The goal was to find, among 13 crystals of space group P4/nmm, a crystal with a formation energy of -0.85 eV/atom, give or take 0.08 eV/atom. Candidates were calculated one by one with LDA in SIESTA. Previous calculations supplied the starting point, namely the mean nearest-neighbour distance of each candidate, listed here.

```
candidate	mean nearest-neighbour distance (Å)
KMgBi	3.17
HfSiSe	2.65
KLiSe	2.80
NaLiTe	2.86
InBi	3.10
WO3	1.83
Cd2TeSe	2.79
HfSiTe	2.73
Sn2PbO3	2.25
ZnSnO2	2.11
WMoO6	1.82
CsLiSe	2.91
RbLiSe	2.86
```

Among crystals of space group P4/nmm, a larger mean nearest-neighbour distance had mostly gone together with a higher formation energy in earlier results. The search made use of this. First came Cd2TeSe, and its formation energy turned out to be -0.33 eV/atom. The value was too high, pointing to a smaller mean nearest-neighbour distance. The next candidate, HfSiSe with 2.65 Å, gave -1.13 eV/atom. A straight line through the last two results put the target at a mean nearest-neighbour distance of about 2.70 Å. Of the remaining candidates, HfSiTe came nearest, with 2.73 Å, and it gave -0.80 eV/atom. That was close enough to -0.85 eV/atom, so this crystal was the one the search had been looking for. It took three runs.